A wanted elastic constant C44 among crystals of space group R-3m that contain copper: search notes

Target: an elastic constant C44 of 46.75 GPa (tolerance 1.00 GPa) among 8 crystals of space group R-3m that contain copper. I run PET-OMAD-S in UPET on one candidate after another.

The formation energy of every candidate is known from earlier calculations. I list them here.

\begin{tabular}{lr}
\hline
candidate & formation energy (eV/atom) \\
\hline
K3Cu3As2 & -0.2619 \\
K3Cu3Sb2 & -0.1761 \\
Al2Cu5Rh & -0.2432 \\
Al2Cu5Pt & -0.2823 \\
MgCu3 & 0.1213 \\
Cu5Pt3 & -0.1354 \\
K3Cu3P2 & -0.3047 \\
TiCu & 0.0726 \\
\hline
\end{tabular}

For crystals of space group R-3m that contain copper, earlier results suggest that the elastic constant C44 is mostly higher where the formation energy is higher. I pick candidates on that basis. I begin with K3Cu3As2 and get 17.75 GPa. Since the value is too low, I pick TiCu, whose formation energy is higher at 0.0726 eV/atom. Result: 47.42 GPa. That is the one. I stop here.